For Ti2SiC (R-3m), which biaxial strain in the (0001) plane gives a volume per atom of 12.514 Å³ within 0.030 Å³? Calculations with PBEsol in GPAW answer this. The run grid is fixed at -1.6, -0.8, 0, +0.8 and +1.6 %. Points between these settings cannot be run.

First run, at 0 %: 12.766 Å³.

The last result was too high. The next step follows because stretching a crystal usually gives it more volume. It is -0.8 %, which gives 12.631 Å³.

The last two points, joined by a straight line, hit the target near -1.49 %. Next run: -1.6 %. Result: 12.497 Å³.

The target was 12.514 Å³. This result is within the tolerance, so the search stops.